### Finding the biaxial strain in the (100) plane that gives NaSb (P2_1/c) a chosen volume per atom

For NaSb (P2_1/c), we look for the biaxial strain in the (100) plane that gives a volume per atom of 29.488 Å³, to within 0.050 Å³. Each run is an r2SCAN calculation in the unnamed plane-wave code. Only the settings -2.4, -1.6, -0.8 and 0 % are open to calculation, and no values in between can be tried.

The first run, at -1.6 %, gives 29.165 Å³.

So far the value is too low. Physics gives a clear hint here: stretching a crystal usually gives it more volume. Following that hint, we move to 0 % and obtain 29.829 Å³.

By a straight-line estimate from the two latest runs, we need about -0.82 %. The closest setting is -0.8 %, which gives 29.491 Å³.

This is within the tolerance, and the search ends here after three runs.